The question is this. At which share of S replaced by Se does the mean nearest-neighbour distance of BaS2 (C2/c) reach 2.62 Å, within 0.01 Å? Calculations with PBEsol in VASP will answer it. Only the settings 0, 25, 50, 75 and 100 % can be computed. Values between them are not available.

The first run, at 25 %, gives 2.50 Å. The value is too low, but one run gives no direction. A further run at 0 % is needed. It yields 2.44 Å.

A linear estimate from the last two results points to about 75 %. We take the closest setting, 75 %, and obtain 2.64 Å. Since the target falls between the values at 25 % and 75 %, the next setting is 50 %. It yields 2.58 Å. No available setting meets the target. The results for 50 % and 75 % enclose 2.62 Å, yet both fall outside the tolerance. Of these, 75 % comes nearest, with 2.64 Å. Linear interpolation places the target at about 67 %.